**Identifying, among crystals that contain zinc, a crystal with a specified Debye temperature**

Among 16 crystals that contain zinc, a crystal is sought with a Debye temperature of 324 K, within a tolerance of 5 K. The Debye temperature of each candidate is calculated in turn with Stillinger-Weber, using LAMMPS 22 Jul 2025. The candidates, together with their volumes per atom from earlier calculations, are listed below.

```
candidate           volume per atom (Å³)
Zn3HgSe4 (P-43m)                  23.982
Zn5CdSe2S4 (P3m1)                 21.606
Zn7HgTe2S6 (P3m1)                 22.771
ZnHg3TeSe2S (Amm2)                27.045
Zn2Cd3TeSeS3 (P1)                 24.898
Zn2CdSe2S (P1)                    23.360
Zn2Cd2Se3S (Fmm2)                 24.379
Zn5HgS6 (Pm)                      20.686
Zn4TeSe2S (Pmm2)                  23.599
Zn3Cd3Te4SeS (P1)                 28.439
Zn5HgTe3S3 (P3m1)                 25.014
Zn8Te5Se2S (Pm)                   25.858
ZnCdHgTe3 (Cm)                    31.903
ZnTe (zinc blende)                28.387
Zn6Te4SeS (P3)                    25.936
Zn3HgTe2SeS (Cm)                  26.028
```

The choice is guided by a trend in earlier results for crystals that contain zinc: those with a larger volume per atom mostly show a lower Debye temperature. The first candidate is Zn2CdSe2S, for which the Debye temperature comes out as 296 K. The result lies below the target. A candidate with a smaller volume per atom is therefore selected, namely Zn5CdSe2S4, at 21.606 Å³, and its calculation yields 322 K. With this value, the crystal meets the target of 324 K and the search is complete after two runs.